We want the volume per atom of Ti4Al3CoCu8 (P4/mmm) to come to 13.66 Å³, within 0.01 Å³, by changing the biaxial strain in the (001) plane. Calculations with PET-OMat-S in UPET show when it does. The choice is limited to -1.6, -0.8, 0, +0.8 and +1.6 %, the only settings at which runs can be made.

Start with 0 %: the result is 13.59 Å³. So far the result is too low. We know that stretching a crystal usually gives it more volume, so we move to +0.8 % and get 13.63 Å³.

Draw a straight line through the last two results: it hits the target near +1.40 %. The nearest setting we can use is +1.6 %, and it gives 13.66 Å³. That is close enough to the target of 13.66 Å³, and we are done after three runs.

All runs described so far are collected in the following table in the order of calculation.

```
strain (%)	volume per atom (Å³)
0	13.59
0.8	13.63
1.6	13.66
```